### Selecting from crystals that contain germanium by band gap

Runs with rSCAN in GPAW are used to find a crystal with a band gap of 3.285 eV, within 0.200 eV. There are 14 crystals that contain germanium to choose from, and they are calculated one at a time. A prior relaxation with PBE provided the structures for these calculations.

Each candidate appears below with its known mean atomic mass.

| candidate | mean atomic mass (u) |
|---|---|
| Si4Ge (C2/m) | 37.0 |
| Ta3Si4Ge2 (C222) | 88.9 |
| ZnGeSn2O4 (Cm) | 54.9 |
| HfTiSi2Ge2 (C2) | 71.3 |
| SiGeSn2O8 (I-4) | 38.8 |
| SiGeO4 (Cmmm) | 27.5 |
| SiGe7 (P3m1) | 67.1 |
| ZrGeSn2O8 (I-4) | 44.1 |
| Si5GeC4 (I-4) | 26.1 |
| Si3GeO8 (C2) | 23.7 |
| CoGe (P2_13) | 65.8 |
| Cu6GeSn (Pmm2) | 71.6 |
| RbAlGeO4 (P6_3) | 35.6 |
| Au4Si3Ge3 (P-6m2) | 109.0 |

Within crystals that contain germanium, the band gap is mostly smaller where the mean atomic mass is higher. This rule from earlier results directs the search.

1. A first calculation for Si4Ge yields a band gap of 0.794 eV.
2. The value is below the target. The next candidate should have a lower mean atomic mass. Si3GeO8 has 23.7 u, and it gives 5.330 eV.
3. The straight line through the last two results points to a mean atomic mass of about 29.7 u. The next candidate is SiGeO4, at 27.5 u. Its value is 3.360 eV.

This is within the tolerance. This crystal is the one sought.